The effective hole mass of WMoSe2S2 (P-3m1) depends on the strain along [1-100] under uniaxial stress. We look for the setting that gives 1.158 mₑ, within 0.005 mₑ. Each run uses r2SCAN+D3(BJ) in VASP. Only a fixed set of settings is available: -1, -0.5, 0, +0.5 and +1 %.

We start at 0 %. The result is 1.104 mₑ. Too low. To find the direction we need a second point. At -1 % the result is 1.156 mₑ. This is close enough. We end the search here.